Adjusting biaxial strain in the (0001) plane to reach a given mean nearest-neighbour distance in ZnCO3 (R-3c)

Goal: a mean nearest-neighbour distance of 1.446 Å for ZnCO3 (R-3c), within 0.001 Å, set by biaxial strain in the (0001) plane. All runs are r2SCAN calculations in the unnamed plane-wave code. Calculations can be set up at -0.8, 0, +0.8 and +1.6 % and at no other settings.

Starting at 0 % gives 1.449 Å.

The current value is too high, and stretching a crystal usually moves its atoms apart. The search therefore moves to -0.8 %. The result there is 1.446 Å.

The result lies within the tolerance, and no further runs are needed.